**Selecting among crystals that contain lead by Fermi velocity**

For 8 crystals that contain lead, the Fermi velocity is calculated with LDA in Elk 10.4.9, candidate by candidate, until one reaches 2.64 ×10⁵ m/s within 0.20 ×10⁵ m/s. A prior relaxation with PBEsol provided the crystal structures for these calculations. The mean atomic mass of each candidate is already known and is listed below.

```json
[
  {"candidate": "Ca3Pb", "structure": "Cu3Au type", "mean atomic mass (u)": 82},
  {"candidate": "InPbSe2", "structure": "P4/mmm", "mean atomic mass (u)": 120},
  {"candidate": "LiSnPb2", "structure": "Heusler", "mean atomic mass (u)": 135},
  {"candidate": "SiPb", "structure": "I-4m2", "mean atomic mass (u)": 118},
  {"candidate": "PtPb", "structure": "NiAs type", "mean atomic mass (u)": 201},
  {"candidate": "Ti2SiPb", "structure": "P-6m2", "mean atomic mass (u)": 83},
  {"candidate": "GeSn2Pb", "structure": "P3m1", "mean atomic mass (u)": 129},
  {"candidate": "InPbS2", "structure": "P4/mmm", "mean atomic mass (u)": 97}
]
```

Among crystals that contain lead, a higher mean atomic mass mostly goes with a higher Fermi velocity, according to earlier results. This guides the choice of candidates.

For SiPb, the first candidate, the result is 11.92 ×10⁵ m/s.

With the value too high, Ca3Pb follows, with a lower mean atomic mass of 82 u. It yields 2.53 ×10⁵ m/s.

The value meets the target 2.64 ×10⁵ m/s within the tolerance, so this crystal is the result of the search.